Calculations with G0W0@PBE in VASP 6.6.1 are used to find out at which strain along [111] under uniaxial stress the band gap of BP (zinc blende) equals 1.829 eV, to within 0.007 eV. The calculations start from structures that were relaxed earlier with PBEsol. The set of settings for which runs can be carried out is fixed to -1.5, -1, -0.5 and 0 %.

The first run, at 0 %, gives 1.923 eV.

Because the first run was made at an extreme setting and came out too high, every remaining choice lies on one side of it. The workflow therefore moves to −0.5 %, and this run returns 1.880 eV.

From the last two runs, a linear estimate puts the target at about −1.09 %. The run is made at −1 %, the nearest available setting, and gives 1.832 eV.

The search is complete after three runs, because this value is within the tolerance.